# Finding the biaxial strain in the (100) plane that gives Ta5NbC3 (Cm) a chosen volume per atom

At which biaxial strain in the (100) plane does the volume per atom of Ta5NbC3 (Cm) equal 13.57 Å³, within 0.04 Å³? Calculations with r2SCAN in the unnamed plane-wave code settle it. The search is limited to -3, -2, -1 and 0 %. Runs cannot be made at any other setting.

The first run is at 0 %. It gives 13.85 Å³.

The value so far is too high. It is known that stretching a crystal usually gives it more volume. The next setting is therefore -2 %. It gives 13.50 Å³.

Between -2 % and 0 %, the value passes the target. The run at -1 % splits that range. It yields 13.68 Å³.

The search ends without a match. The results for -2 % and -1 % bracket 13.57 Å³. No setting lies between them. Neither is close enough. The best is -2 %, which gives 13.50 Å³. A line through both results crosses the target near -1.6 %.